Which of 11 crystals of space group Cmmm reaches a Fermi velocity of 7.415 ×10⁵ m/s, within 0.200 ×10⁵ m/s? To answer this, the Fermi velocity is calculated with PBE in Quantum ESPRESSO, one candidate after another. As a starting point, the table below collects the mean nearest-neighbour distance of each candidate, as obtained in earlier calculations.

| candidate | mean nearest-neighbour distance (Å) |
|---|---|
| TaSi | 2.596 |
| NbRe | 2.762 |
| CuIr | 2.594 |
| CoNi2Cu | 2.499 |
| NbMo | 2.779 |
| ZrVSi2 | 2.556 |
| CoNiCu2 | 2.482 |
| FeCoPd2 | 2.676 |
| Al3Pt | 2.640 |
| FeCoPt2 | 2.680 |
| FeCoNi2 | 2.484 |

For crystals of space group Cmmm, earlier results indicate that a larger mean nearest-neighbour distance mostly comes with a higher Fermi velocity. This relation is used to direct the search.

Starting with NbRe, the calculation gives a Fermi velocity of 6.904 ×10⁵ m/s. Because the value is below the target, NbMo is tried next, since its mean nearest-neighbour distance of 2.779 Å is larger. It returns 7.532 ×10⁵ m/s. This crystal thus meets the target of 7.415 ×10⁵ m/s, which concludes the search.